**Screening crystals of space group Fd-3m for a target bulk modulus**

The question is which of 10 crystals of space group Fd-3m reaches a bulk modulus of 55.93 GPa, with a tolerance of 7.00 GPa. Candidates are calculated individually with PBEsol in the unnamed code. The formation energy of each candidate is known from earlier calculations and is listed below.

| candidate | formation energy (eV/atom) |
|---|---|
| Co3O4 | −1.064 |
| In3Te4 | −0.205 |
| Lu2Hf2O7 | −3.509 |
| Ga3Te4 | −0.154 |
| Al3Te4 | −0.311 |
| Sc2Zr2O7 | −3.323 |
| Lu2Ge2O7 | −2.685 |
| RbIn | −0.017 |
| LiZn | −0.198 |
| Hf2Sb2O7 | −2.345 |

The candidates are crystals of space group Fd-3m. For such crystals of space group Fd-3m, earlier results link a higher formation energy with a lower bulk modulus in most cases. The choice relies on this link.

For the first candidate, Sc2Zr2O7, the bulk modulus comes out as 175.13 GPa. To bring the value down, Al3Te4 is calculated next, with a higher formation energy of −0.311 eV/atom. It yields 52.38 GPa. With this result the target of 55.93 GPa is met, and the search stops after two runs.